Calculations with PET-OMat-S in UPET were run to find the biaxial strain in the (0001) plane that brought the mean nearest-neighbour distance of Cd2AsCl (P3m1) to 2.670 Å within 0.002 Å. The calculations could be set up at -1, 0, +1 and +2 % and at no other settings.

Run one was done at 0 % and gave 2.649 Å. The last result was too low. The next setting, +2 %, was chosen on the side indicated by the fact that stretching a crystal usually moves its atoms apart. It gave 2.669 Å. That value lay within the tolerance, and the search was closed.